## The pressure at which AlN (wurtzite) reaches a target volume per atom

We want to find the pressure at which the volume per atom of AlN (wurtzite) reaches 10.183 Å³, within 0.030 Å³. We answer this with calculations using PBE in the unnamed code. Only the following settings are possible for the runs: 0, 3, 6, 9 and 12 GPa.

The first result, at 0 GPa, is 10.646 Å³.

The value so far is too high. We know that pressure lowers the volume per atom. So the next run used 6 GPa. It gave 10.337 Å³.

We draw a straight line through the last two results. It meets the target at about 9.0 GPa. So we run at 9 GPa, the closest available setting, and get 10.197 Å³.

This is within the tolerance, and the search is finished.